This search runs through 11 crystals that contain gallium, one MACE-MPA-0 calculation in MACE at a time, until a formation energy of -0.62 eV/atom, within 0.09 eV/atom, turns up.

Earlier calculations already give the mean nearest-neighbour distance of each candidate, listed below.

```
candidate,structure,mean nearest-neighbour distance (Å)
YScGa2O6,R3,2.033
GaAgO2,I-42d,2.010
ScAl2GaSe6,R3,2.561
AlGa6Sb7,Imm2,2.684
Ga2O3,Pbcn,1.960
GaAl3N4,Cm,1.910
SmGa3Pt,I-4m2,2.639
GaTlCu2S4,I-42m,2.359
Al2GaInO6,P-3m1,1.931
LuGaO3,I4/mcm,2.013
Sr2GaSbO6,Fm-3m,2.162
```

Earlier data on crystals that contain gallium suggest that the mean nearest-neighbour distance and the formation energy rise together: a larger mean nearest-neighbour distance mostly comes with a higher formation energy. The choice of candidates follows this. First up is ScAl2GaSe6, yielding -0.87 eV/atom. Too low. We turn to SmGa3Pt, whose mean nearest-neighbour distance is larger at 2.639 Å, and obtain -0.74 eV/atom. That is too low, so we pick a crystal with a larger mean nearest-neighbour distance: AlGa6Sb7, with 2.684 Å. It gives -0.16 eV/atom. After three runs, the search ends without a match. The results so far and the rule that guides the search put the mean nearest-neighbour distance of the wanted crystal between 2.639 Å and 2.684 Å, yet none of the untried candidates falls in that range. The closest result belongs to SmGa3Pt, at -0.74 eV/atom.